Using PBEsol in VASP, I calculate the density of one candidate at a time until one of 10 crystals that contain tantalum reaches 8.77 g/cm³, within 0.40 g/cm³. The following list shows the mean atomic mass of all candidates, which is available before the search begins.

```json
[
  {"candidate": "Ti3TaAl8", "structure": "Cm", "mean atomic mass (u)": 45},
  {"candidate": "Zr2Ta3NbSn2", "structure": "Pm", "mean atomic mass (u)": 132},
  {"candidate": "Li2TaCo3O8", "structure": "R-3m", "mean atomic mass (u)": 36},
  {"candidate": "Ta4CN3", "structure": "Cmmm", "mean atomic mass (u)": 97},
  {"candidate": "TaNb2VSe10", "structure": "Pm", "mean atomic mass (u)": 86},
  {"candidate": "Ta2PdO6", "structure": "Cmmm", "mean atomic mass (u)": 63},
  {"candidate": "TaNbW2S5O3", "structure": "Cm", "mean atomic mass (u)": 71},
  {"candidate": "Ta2Mo", "structure": "P-3m1", "mean atomic mass (u)": 153},
  {"candidate": "TaNb3N4", "structure": "Pmm2", "mean atomic mass (u)": 64},
  {"candidate": "TaRu2Sn", "structure": "Heusler", "mean atomic mass (u)": 125}
]
```

I choose the next candidate using a trend from earlier results: in crystals that contain tantalum, a higher mean atomic mass mostly comes with a higher density.

First I calculate Ta4CN3, which gives 15.14 g/cm³. That is too high, so I turn to a crystal with a lower mean atomic mass: Ti3TaAl8, whose mean atomic mass is 45 u. It gives 4.79 g/cm³. If I draw a straight line through the last two results, the target falls at a mean atomic mass of about 65 u. The closest remaining candidate is TaNb3N4, at 64 u, and it yields 10.11 g/cm³. From the last two results, a straight line suggests a mean atomic mass near 59 u. I take Ta2PdO6, the nearest of those left at 63 u, and obtain 8.83 g/cm³. With this crystal I have found the one with 8.77 g/cm³, after four runs in all.